The aim is to find the share of W replaced by Mo that brings the mean nearest-neighbour distance of W2SeS3 (single layer) to 2.437 Å within 0.002 Å. We calculate this with GFN1-xTB in tblite 0.8.0. We compute this quantity only at 0, 25, 50, 75 and 100 %.

At 50 %, the calculation yields 2.441 Å. This lies above the target, and one point cannot show how the value changes, so a second run follows at 25 %. It gives 2.436 Å. This run satisfies the tolerance and completes the search. Between the runs, an interpolation gives exactly 2.437 Å at roughly 30.0 %.